## Search over biaxial strain in the (110) plane for a target mean nearest-neighbour distance of Ba2Zr6BCl17 (I4/m)

Target: mean nearest-neighbour distance of Ba2Zr6BCl17 (I4/m) equal to 2.5179 Å (tolerance 0.0010 Å). Varied: biaxial strain in the (110) plane. Method: PBEsol, GPAW. No runs are provided outside the set -2.4, -1.2, 0, +1.2 and +2.4 %.

Starting value: 2.5268 Å at 0 %.
-2.4 % is chosen next. The value so far is too high, and stretching a crystal usually moves its atoms apart. The run with -2.4 % gives 2.5149 Å.
Target bracketed by -2.4 % and 0 %. Next run at -1.2 %: 2.5212 Å.
Between -2.4 % and -1.2 %, which are neighbours in the set of settings, the result crosses 2.5179 Å without coming within the tolerance. Closest: -2.4 %, 2.5149 Å. Estimated position of 2.5179 Å by linear interpolation: about -1.8 %.